The question is which of 10 crystals that contain sulfur has a minimum direct gap of 1.812 eV, within 0.070 eV. To answer it, the minimum direct gap is calculated with MS2 in VASP 6.6.1, one candidate after the other. Before these calculations, all structures were relaxed with PBE.

For every candidate, the mean atomic mass is known in advance and given below.

```
candidate          mean atomic mass (u)
Mg2Hg4SeS5 (P3m1)                    91
Mg2Pb4SeS5 (P3m1)                    93
Ge5Te2SeS2 (I4mm)                    76
Cd4SeS3 (R3m)                        78
ZnHgSiS4 (I-4)                       60
Mg2Zn4SeS5 (P3m1)                    46
LiLaSO (P4/nmm)                      48
AgGaS2 (I-42d)                       60
Zn4SeS3 (R3m)                        55
ZnPbSeS (Pmm2)                       96
```

Within crystals that contain sulfur, those with a higher mean atomic mass have mostly shown a smaller minimum direct gap in earlier results, and this guides the search.

The first candidate is Ge5Te2SeS2, and its minimum direct gap comes out as 0.558 eV. Since the value is too low, we turn to Zn4SeS3, with a lower mean atomic mass of 55 u. The result is 1.795 eV. This is the crystal that was sought, and no further candidates need to be checked.